Calculations with PET-OMAD-S, performed in UPET 0.3.1 for one candidate at a time, are used to find which of 12 crystals of space group P3m1 has an elastic constant C33 of 87 GPa to within 10 GPa. The candidates and their formation energy, as known from earlier calculations, are given in the table below.

```
candidate    formation energy (eV/atom)
ZrHf2MoN4                        -1.284
BaSrHgSb2                        -0.785
AlIn2N3                          -0.412
MgBeSe2                          -0.915
HfMoSi                           -0.093
SrAl2InSb                        -0.204
ZrHf2CN2                         -1.686
Al3Ga5As5P3                      -0.384
BeGeBi2                           0.284
In6SbAs4P                        -0.161
ScAl2N3                          -1.480
Ga3AsPN                          -0.188
```

For crystals of space group P3m1, earlier results indicate that the elastic constant C33 is mostly lower where the formation energy is higher. This trend is used to choose the next candidate.

Starting with Al3Ga5As5P3, one obtains an elastic constant C33 of 149 GPa.

As the result exceeds the target, the next candidate should have a higher formation energy. In6SbAs4P, at -0.161 eV/atom, is chosen and yields 97 GPa.

Accordingly, this is the crystal sought, and the search is concluded.